The aim is to find, among 12 crystals of three elements, one with a maximum zone-centre phonon frequency without LO shift of 424.1 cm⁻¹, within 20.0 cm⁻¹. Candidates are calculated one after the other with MACE-MPA-0 in MACE.

From earlier calculations, the mean nearest-neighbour distance is known for each candidate. The values are:

<table>
<tr><th>candidate</th><th>structure</th><th>mean nearest-neighbour distance (Å)</th></tr>
<tr><td>NaInO</td><td>P-42m</td><td>2.20</td></tr>
<tr><td>Al4WC5</td><td>R-3m</td><td>2.10</td></tr>
<tr><td>MnGe3Te4</td><td>Cmmm</td><td>2.96</td></tr>
<tr><td>HfS2O6</td><td>Pa-3</td><td>1.61</td></tr>
<tr><td>Zr6TiTe2</td><td>P-62m</td><td>2.86</td></tr>
<tr><td>Co2NiCu</td><td>P4/mmm</td><td>2.48</td></tr>
<tr><td>Cd2TeSe</td><td>P4/mmm</td><td>2.96</td></tr>
<tr><td>Sn4PbSe5</td><td>I4/mmm</td><td>3.01</td></tr>
<tr><td>ScAl3O6</td><td>P-3m1</td><td>1.91</td></tr>
<tr><td>Sc2CuO4</td><td>I4/mmm</td><td>2.02</td></tr>
<tr><td>PbTiO3</td><td>Amm2</td><td>1.99</td></tr>
<tr><td>Mn3CrO8</td><td>C2/m</td><td>1.92</td></tr>
</table>

Previous results on crystals of three elements indicate that the maximum zone-centre phonon frequency without LO shift is mostly lower when the mean nearest-neighbour distance is larger. This trend directs the search.

The search starts with PbTiO3, which gives 586.6 cm⁻¹. Since the value is above the target, the search moves to a larger mean nearest-neighbour distance. NaInO, at 2.20 Å, yields 435.2 cm⁻¹. This crystal is the one sought, and the search stops after two runs.